**Search of films with (11-20) faces that contain antimony for a set value of surface energy**

Among 9 films with (11-20) faces that contain antimony, one with a surface energy of 0.42 J/m² is wanted, to within 0.01 J/m². The surface energy is obtained for each candidate in turn with PBE, using VASP 6.6.1. For each candidate, the mean nearest-neighbour distance is already known from previous calculations and is tabulated below.

| candidate | crystal structure | film | mean nearest-neighbour distance (Å) |
|---|---|---|---|
| AlInSbP(11-20) | P3m1 | 8.6 Å | 2.483 |
| CaGa2Sb2(11-20) | R-3m | 4.4 Å | 2.682 |
| InAu2SnSb2(11-20) | R3m | 9.7 Å | 2.814 |
| Al3GaSb4(11-20) | R3m | 4.4 Å | 2.644 |
| BiSb(11-20) | R3m | 11.2 Å | 2.931 |
| Al2SbAs(11-20) | R3m | 4.2 Å | 2.483 |
| Zr2Co2SbP(11-20) | R3m | 6.3 Å | 2.427 |
| Al4SbAs2P(11-20) | R3m | 4.1 Å | 2.406 |
| InSb(11-20) | wurtzite | 7.0 Å | 2.858 |

For films with (11-20) faces that contain antimony, previous results indicate that the mean nearest-neighbour distance and the surface energy tend to move in opposite directions, a larger mean nearest-neighbour distance mostly accompanying a lower surface energy. The next candidate is chosen with this in mind. Beginning with Al4SbAs2P(11-20), the result is 0.50 J/m². The value is too high. A crystal with a larger mean nearest-neighbour distance is taken next, AlInSbP(11-20) (2.483 Å), and gives 0.44 J/m². The result is above the target, which points to a crystal with a larger mean nearest-neighbour distance. Al3GaSb4(11-20), whose mean nearest-neighbour distance is 2.644 Å, gives 0.42 J/m². The search therefore ends here, after three runs, with this crystal as the answer.